**Which of the crystals that contain carbon has the mean nearest-neighbour distance we need**

The question was which of 13 crystals that contain carbon has a mean nearest-neighbour distance of 2.1904 Å, to within 0.0200 Å. I calculated the mean nearest-neighbour distance for one candidate at a time with PBE in VASP. For guidance, the table below gives the known mean atomic mass of each candidate.

| candidate | structure | mean atomic mass (u) |
|---|---|---|
| Cs3NbAl2C3 | P-62m | 64.6 |
| V4CN3 | P3m1 | 32.2 |
| Ta2Si3C5 | P3m1 | 50.6 |
| Si5C3 | R3m | 22.1 |
| Si6GeC5 | P31m | 25.1 |
| Si4PbC5 | R3m | 38.0 |
| Sc2CO | P-6m2 | 29.5 |
| Sn3Pb2C5 | C2 | 83.1 |
| ScAuC | P6_3mc | 84.6 |
| Hf2Ta3C5 | R-3m | 96.0 |
| NbMo2CN2 | P3m1 | 54.1 |
| TiRuCN | R3m | 43.7 |
| ZrNbC2 | P4/mmm | 52.0 |

Within crystals that contain carbon, earlier results point to a larger mean nearest-neighbour distance for those with a higher mean atomic mass in most cases, so I used that as a guide.

For Si6GeC5, the first candidate, the mean nearest-neighbour distance came out as 1.9474 Å. Too low, so I moved to a crystal with a higher mean atomic mass, namely NbMo2CN2 (54.1 u), which gave 2.1864 Å. So this is the crystal in question, and the search ended after two runs.